Which of 11 crystals that contain arsenic has a volume per atom of 23.048 Å³, within 0.600 Å³? The volume per atom is calculated with PBEsol in GPAW 26.7.0, one candidate at a time.

The mean atomic mass of each candidate is already known and listed below.

\begin{tabular}{lrr}
\hline
candidate & structure & mean atomic mass (u) \\
\hline
In2CdSiAs4 & I-42m & 84 \\
Ca5Ga2As6 & Pbam & 61 \\
CsBa2AsBr2 & P-6m2 & 107 \\
ZnCd5BiAsP2 & Amm2 & 97 \\
Al2In3As5 & Imm2 & 77 \\
B3SbAs2 & I-4m2 & 51 \\
Ca3TiAs2C & P-6m2 & 47 \\
Li2AuAsTe4 & P-42m & 100 \\
Al2In4AsPN4 & Cm & 56 \\
In3As2N & P3m1 & 85 \\
AlB3As2N2 & P3m1 & 30 \\
\hline
\end{tabular}

Earlier results for crystals that contain arsenic show that those with a higher mean atomic mass mostly have a larger volume per atom. This guides the choice of candidates.

We start with AlB3As2N2, which gives 11.083 Å³. A candidate with a higher mean atomic mass should bring the value up. The next one is Ca5Ga2As6, whose mean atomic mass is 61 u, and it gives 23.410 Å³. The search ends here after two runs: this crystal meets the target.